For Ca2CuCl2O2 (I4/mmm), the biaxial strain in the (001) plane that gives a volume per atom of 15.770 Å³, within 0.020 Å³, is sought with PBEsol calculations in VASP. Only the settings -2.4, -1.2, 0, +1.2 and +2.4 % are available for runs.

The first run, at 0 %, gives 15.620 Å³. Because stretching a crystal usually gives it more volume, a value that is too low points to +1.2 %. That setting gives 15.768 Å³. This is within tolerance of the target, 15.770 Å³, and the search ends after two runs.